Finding the pressure at which KNaO (half-Heusler) reaches a set minimum direct gap

At which pressure does the minimum direct gap of KNaO (half-Heusler) reach 5.072 eV, within 0.070 eV? I answer this with G0W0@PBE calculations in VASP. I took the structures from an earlier relaxation with PBE. The available settings are 0, 5, 10, 15 and 20 GPa. I cannot run the calculation at any other value.

At 0 GPa, the first calculation yields 3.276 eV. Run one was made at the extreme setting and fell short of the target. With the remaining settings all on one side, 5 GPa came next. Its result was 3.964 eV. From the last two runs, a linear estimate gives roughly 13.1 GPa. I use 15 GPa, as close as the settings allow, and get 4.874 eV. The last step went the right way but not far enough, so I run further on at 20 GPa. It gives 5.210 eV. The search ends without a match. The target of 5.072 eV lies between the results for 15 GPa and 20 GPa, two neighbouring settings, but neither result is within the tolerance. The closest is 20 GPa, with 5.210 eV. A straight line between the two results reaches the target at about 17.9 GPa.